The Fermi velocity of TiW (Cmmm) should reach 4.05 ×10⁵ m/s, within 0.01 ×10⁵ m/s. The biaxial strain in the (001) plane needed for this is found by PBEsol calculations in the unnamed plane-wave code. Only the settings -3, -2, -1 and 0 % are accessible to the calculations.

The run at 0 % comes first and gives 4.17 ×10⁵ m/s.

With the value of the first run too high at the extreme setting, the search can proceed in one direction only. It continues with -2 %, giving 4.08 ×10⁵ m/s.

The last two runs, joined by a straight line, point to about -2.7 %. The nearest setting, -3 %, gives 4.05 ×10⁵ m/s.

This lies within the tolerance, and the search is complete.